# Si5SnC6 (Cm): adjusting share of C replaced by B to reach a set lattice parameter a

The lattice parameter a of Si5SnC6 (Cm) should come to 12.0459 Å, within 0.0100 Å. The share of C replaced by B that achieves this is sought with PBEsol in GPAW. The available settings are 0, 5.56, 8.33 and 16.67 %, and nothing in between can be run.

Starting at 5.56 % yields 11.8413 Å. Below target. A second run at 8.33 % is needed to see the direction, and it gives 11.8792 Å. The last two results, joined by a straight line, point to about 20.5 %. At 16.67 %, the closest setting, the value is 12.0447 Å. Close enough to 12.0459 Å. The search stops after three runs.